At which biaxial strain in the (001) plane does the mean nearest-neighbour distance of ScAlGaN3 (I4mm) reach 2.083 Å, within 0.001 Å? Calculations with revPBE in GPAW answer this. The available runs use -3, -2, -1 and 0 %, and nothing lies in between.

The first run, at 0 %, gives 2.065 Å. The search starts at the end of the available range, but the value there is too low. As a result, every remaining candidate lies on one side, and -1 % comes next. It yields 2.074 Å.

From a straight line through the last two points, the target lies at about -2.0 %. The nearest setting, -2 %, gives 2.083 Å. This meets the target of 2.083 Å within the tolerance, after three runs in total.